**A scan over the share of P replaced by N to reach a wanted lattice parameter c for AlGa5As3P3 (Pm)**

Using UPET 0.3.1 with PET-MAD-S 1.6, we search for the share of P replaced by N at which AlGa5As3P3 (Pm) has a lattice parameter c of 8.804 Å, to within 0.040 Å. Runs can be done at 0, 33.3, 66.7 and 100 %, but not at any setting in between or beyond.

At 66.7 %, the first result is 9.097 Å. The value is above the target, but one run alone cannot tell us which way to move. A second run at 0 % gives 9.636 Å. The last step went the wrong way, so the next run is at 100 %, on the other side. It gives 8.824 Å. That falls close enough to 8.804 Å, and the search is done.